One of 11 crystals of three elements is to be identified whose density of states near the Fermi level comes to 0.33 states/eV per atom, within 0.01 states/eV per atom. The candidates are calculated in turn with r2SCAN in the unnamed plane-wave code. The crystal structures had previously been relaxed with rVV10.

The table below gives the known mean atomic mass of every candidate.

| candidate | mean atomic mass (u) |
|---|---|
| NbMoS4 (P-6m2) | 52.8 |
| Al2InP3 (P3m1) | 43.6 |
| SiSI2 (C2/m) | 78.5 |
| IrOsSe4 (P2/m) | 116.4 |
| V2Ge2Te5 (P-3m1) | 98.3 |
| TaWTe4 (P-6m2) | 145.9 |
| Si4GeC3 (P3m1) | 27.6 |
| NbMoSe4 (P-6m2) | 84.1 |
| NbWTe4 (P-6m2) | 131.2 |
| NbMoTe4 (P-6m2) | 116.5 |
| ReMoTe4 (P-6m2) | 132.1 |

For crystals of three elements, previous calculations indicate that the density of states near the Fermi level is mostly higher where the mean atomic mass is higher. The candidates are selected on this basis.

IrOsSe4 is calculated first and gives 0.94 states/eV per atom. The value lies above the target. Choosing a lower mean atomic mass, the next candidate is Al2InP3 at 43.6 u, giving 0.33 states/eV per atom. The crystal thus meets the target of 0.33 states/eV per atom, and no further candidate is examined.